## Searching crystals that contain germanium for a wanted minimum direct gap

Question: which of the 15 crystals that contain germanium reaches a minimum direct gap of 3.667 eV, within 0.100 eV? It is answered by calculating one candidate at a time with TPSS in VASP. The crystal structures were relaxed beforehand with another method, r2SCAN. Each candidate's mean atomic mass is listed here:

\begin{tabular}{lrr}
\hline
candidate & structure & mean atomic mass (u) \\
\hline
GeSn3O8 & Immm & 46.4 \\
Si5GeSn2 & Cmm2 & 56.3 \\
GeO2 & P3\_221 & 34.9 \\
Ru2SiGe & P2\_1 & 75.7 \\
Mg2SiGeO6 & Cc & 24.5 \\
TiGe3O8 & C2/m & 32.8 \\
Hf4SiGeSn2O16 & P-4m2 & 54.5 \\
ZnGa2GeN4 & I-42m & 41.7 \\
Ti2SiGeO8 & Immm & 27.0 \\
GeO2 & P6\_222 & 34.9 \\
Zr2HfGeO8 & Amm2 & 46.8 \\
Ti2GeO6 & C222 & 29.4 \\
Si5GeN8 & Pm & 23.2 \\
Al4GeSb2Se & I-42m & 62.9 \\
Si7Ge & P-4m2 & 33.7 \\
\hline
\end{tabular}

To choose the next candidate, use the trend seen earlier for crystals that contain germanium: those with a higher mean atomic mass mostly have a smaller minimum direct gap.

1. Candidate one, Zr2HfGeO8, has a minimum direct gap of 2.824 eV.
2. To bring the value up, GeO2 (P6_222) is taken next, since its mean atomic mass is lower (34.9 u). The result is 3.597 eV.

Here the crystal meets the target of 3.667 eV, and no further candidates need checking.